# Tuning the volume per atom of GaIn3AsN3 (Pm) by strain along [100] under uniaxial stress

The aim is to find the strain along [100] under uniaxial stress at which the volume per atom of GaIn3AsN3 (Pm) reaches 16.955 Å³, within 0.010 Å³. This is determined by calculations with r2SCAN in VASP. The admissible settings for a run are limited to -3.6, -2.4, -1.2 and 0 %.

A first calculation at -2.4 % gives a value of 17.020 Å³. At this stage the result was too high. It is known that stretching a crystal usually gives it more volume. Accordingly, the search moved to -3.6 %, where the calculated value was 16.948 Å³. This satisfies the tolerance. In total the search comprised two runs. By interpolation between the calculated points, the setting for exactly 16.955 Å³ is about -3.48 %.